Among 10 crystals of the CsCl type, we look for a maximum zone-centre phonon frequency without LO shift of 63 cm⁻¹. Anything within 9 cm⁻¹ will do. The maximum zone-centre phonon frequency without LO shift comes from PET-MAD-S 1.6 calculations in UPET, done for one candidate after another.

Earlier calculations give the volume per atom of each candidate. They are listed below.

<table>
<tr><th>candidate</th><th>volume per atom (Å³)</th></tr>
<tr><td>LiAg</td><td>15.607</td></tr>
<tr><td>AlRh</td><td>13.241</td></tr>
<tr><td>AlRu</td><td>13.242</td></tr>
<tr><td>YAu</td><td>23.307</td></tr>
<tr><td>NbRu</td><td>15.890</td></tr>
<tr><td>CsAu</td><td>38.506</td></tr>
<tr><td>AlIr</td><td>13.470</td></tr>
<tr><td>ZnAu</td><td>15.601</td></tr>
<tr><td>AlCo</td><td>11.219</td></tr>
<tr><td>MgAu</td><td>17.621</td></tr>
</table>

For crystals of the CsCl type, past results show a trend. When the volume per atom is larger, the maximum zone-centre phonon frequency without LO shift is mostly lower. We let this guide the search.

Candidate one is AlRh, with a result of 284 cm⁻¹. Since the value exceeds the target, the next candidate should have a larger volume per atom. This is YAu, at 23.307 Å³, which yields 96 cm⁻¹. Above the target, so the next candidate should have a larger volume per atom. CsAu, at 38.506 Å³, gives 58 cm⁻¹. Target met. The result for CsAu is 58 cm⁻¹. The search took three runs in all.